**Crystals of space group P3m1 with a specified net spin moment per atom**

Target: net spin moment per atom = 1.4 μB ± 0.1 μB. Candidates: 13 crystals of space group P3m1. Method: PBE in FLEUR, one candidate per run. Earlier calculations give the following values of density of states near the Fermi level for the candidates.

| candidate | DOS within 0.2 eV of the Fermi level (states/eV per atom) |
|---|---|
| CoPd | 0.956 |
| FePdPt | 0.781 |
| MnCoNi | 1.661 |
| NbCrW3N5 | 0.583 |
| AlNi2Ag | 0.973 |
| HfCrWC3 | 0.322 |
| CaMn2AsP | 0.351 |
| Fe2NiCu | 0.835 |
| MnCoPd | 1.261 |
| Fe2Co7Pd | 1.036 |
| LaTiBi2O6 | 0.365 |
| CoNiCu | 1.108 |
| MnCoPt | 1.214 |

Among crystals of space group P3m1, a higher density of states near the Fermi level has in earlier results mostly gone with a larger net spin moment per atom. The choice of candidates follows this rule.

1. Calculation begins with CoPd, which gives 1.1 μB.
2. The result falls short of the target. The next candidate has a higher density of states near the Fermi level: CoNiCu (1.108 states/eV per atom), giving 0.7 μB.
3. Deviation: the result for CoNiCu lies further from the target, although its density of states near the Fermi level suggested otherwise. The density of states near the Fermi level is not decisive by itself. The search is continued. Since the value lies below the target, MnCoNi is chosen for its higher density of states near the Fermi level of 1.661 states/eV per atom. It yields 1.4 μB.

This crystal is the one sought, and the search ends after three runs.